Finding the biaxial strain in the (001) plane at which Ge5SnN8 (Pm) reaches a target density

Here the task is to tune the biaxial strain in the (001) plane until the density of Ge5SnN8 (Pm) is 5.274 g/cm³, within 0.010 g/cm³. The runs are done with PBEsol in VASP 6.6.1. In this exercise, calculations are limited to -1.2, 0, +1.2 and +2.4 %.

We start at 0 % and get 5.421 g/cm³.

At this point the result is too high, and stretching a crystal usually lowers its density. The search therefore continues with +1.2 %, which yields 5.342 g/cm³.

A linear estimate based on the last two runs points to about +2.2 %. We take the nearest available setting, +2.4 %, which gives 5.273 g/cm³.

That is close enough to the target of 5.274 g/cm³, and we stop after three runs.